Screening crystals that contain aluminium for a target shear modulus

Among 11 crystals that contain aluminium, one with a shear modulus of 73 GPa, within 4 GPa, is sought. Calculations with PBEsol in VASP are run one candidate at a time.

The table below shows the formation energy for each candidate. The values come from earlier calculations.

```
candidate	formation energy (eV/atom)
Al3InS4 (Pm)	-0.74
AlTlAsP (P3m1)	-0.09
Y2ScAlN4 (P2/m)	-1.63
AlGa4P5 (R3m)	-0.44
AlIn4As5 (I-4m2)	-0.23
AlGa2As2P (P3m1)	-0.38
Al3PN2 (I-4m2)	-0.96
AlGaRu2 (P4/mmm)	-0.47
TaAl2Rh (P4/mmm)	-0.46
AlB2N3 (Cmc2_1)	-1.27
Al3Pt (P-6m2)	-0.39
```

We choose candidates using a trend in earlier results for crystals that contain aluminium. In these, the shear modulus is mostly lower when the formation energy is higher.

1. The first candidate is Y2ScAlN4. Its shear modulus comes out at 118 GPa.
2. Since the value is too high, we move to a higher formation energy. The candidate is AlB2N3 (-1.27 eV/atom), which gives 218 GPa.
3. AlB2N3 does not follow the rule of thumb. Its result lies further from the target, which shows that the formation energy is not all that counts. The search continues. Since the value is too high, we move to a higher formation energy. The candidate is AlTlAsP (-0.09 eV/atom), which gives 29 GPa.
4. By a linear estimate, the target needs a formation energy of about -0.36 eV/atom. Among the remaining crystals, AlGa2As2P is closest at -0.38 eV/atom. Its result is 44 GPa.
5. A straight line through the last two results puts the target at a formation energy of about -0.94 eV/atom. Of the candidates left, Al3PN2 comes nearest, with -0.96 eV/atom. It gives 71 GPa.

The result is close enough to the target of 73 GPa. This crystal is the answer, found after five runs.